The aim is to find the biaxial strain in the (001) plane at which GaSb (zinc blende) has a volume per atom of 28.9 Å³, within 0.1 Å³. Each run is an optB86b-vdW calculation in VASP. The choice of setting is restricted to -2, -1, 0, +1 and +2 %.

Run 1, at -2 %: 28.6 Å³. Stretching a crystal usually gives it more volume. With the value too low, 0 % is the next setting, and it yields 29.3 Å³. A linear estimate from the last two runs puts the target near -1.1 %. The next run is at -1 %, the closest setting available, and gives 29.0 Å³. This is within the tolerance, and the search ends after three runs.